Tuning the mean nearest-neighbour distance of Cu3Pt (C2/m) by thickness of a film with (010) faces

The target is a mean nearest-neighbour distance of 2.5060 Å for Cu3Pt (C2/m), with a tolerance of 0.0020 Å. We vary the thickness of a film with (010) faces and compute each setting with MEAM in LAMMPS. Runs are possible only at 4.1, 5.4, 6.8 and 8.1 Å, and the search therefore stays within this set.

At 5.4 Å, the first calculation yields 2.4807 Å. We are below the target and do not yet know the direction, so we probe 8.1 Å. The result is 2.5092 Å. Since the results at 5.4 Å and 8.1 Å bracket the target, we choose 6.8 Å, which lies in between, and obtain 2.5047 Å. This lies within the tolerance, and the search ends after three runs.

We collect every run from the steps above in the following table, in the order of execution.

| thickness (Å) | mean nearest-neighbour distance (Å) |
|---|---|
| 5.4 | 2.4807 |
| 8.1 | 2.5092 |
| 6.8 | 2.5047 |